Which of 10 crystals that contain zinc reaches a transverse speed of sound of 0.7 km/s, within 0.1 km/s? PET-MAD-S 1.6 calculations in UPET test one candidate at a time. The table gives the known mean atomic mass for every candidate.

| candidate | structure | mean atomic mass (u) |
|---|---|---|
| ZnCdSn2Sb4 | I-4 | 113 |
| ZnBeGe2As2P2 | C2 | 54 |
| Zn6TeSe3S2 | Pm | 68 |
| Zn2TeS | P3m1 | 73 |
| Zn5HgTe3S3 | P3m1 | 84 |
| LaZnHg2 | Heusler | 151 |
| Zn4AlGaAg2Se8 | Amm2 | 75 |
| LiZnSb | half-Heusler | 65 |
| Zn2TeSe | P3m1 | 84 |
| ZnGaCuSb2 | Pmmm | 88 |

Among crystals that contain zinc, those whose mean atomic mass is higher have mostly shown a lower transverse speed of sound in earlier results. The search uses this as a guide. First up is Zn2TeSe, at 2.2 km/s. This is too high. The next candidate should have a higher mean atomic mass. LaZnHg2, at 151 u, gives 0.7 km/s. This crystal fits the target, so the search stops here.